We want to find the thickness of a film with (11-20) faces at which the band gap of ZnTe (wurtzite) reaches 2.00 eV, within 0.02 eV. To answer this, we run calculations with PBE in VASP 6.6.1. Our runs are limited to the settings 4.4, 6.5, 8.7 and 10.9 Å.

We start at 10.9 Å and obtain 1.84 eV. I start at one end of the range, and the result falls short. This leaves settings on one side only. With 6.5 Å, the value becomes 2.05 eV. Since the results at 6.5 Å and 10.9 Å bracket the target, we choose 8.7 Å, which lies between them, and obtain 2.01 eV. The result falls within the tolerance, so no further run is needed.